Runs with rev-vdW-DF2 in VASP 6.6.1 search for the biaxial strain in the (010) plane that brings the volume per atom of BiSBr (Pnma) to 27.8 Å³, within 0.1 Å³. The available settings are 0, +1.2, +2.4 and +3.6 %, and nothing in between can be run.

Run one: 0 %, giving 27.4 Å³. Current value: too low. It is known that stretching a crystal usually gives it more volume. Accordingly, +1.2 % comes next and gives 27.8 Å³. That is within the tolerance of the target, so the search ends.